The Fermi velocity of AgInTe2 (R3m) depends on the biaxial strain in the (11-20) plane. We look for the setting that gives 6.08 ×10⁵ m/s, within 0.01 ×10⁵ m/s. Each run uses AM05 in SIESTA. Our data set gives results at -2.4, -1.6, -0.8 and 0 % only.

At -1.6 % the calculation gives 6.20 ×10⁵ m/s. This is above the target. We do not yet know the direction, so a second run at -2.4 % follows. It yields 6.26 ×10⁵ m/s. A straight line through the last two runs reaches the target at about 0.00 %. The nearest available setting is 0 %. It gives 6.08 ×10⁵ m/s. This lies within the tolerance of the target, so the search ends.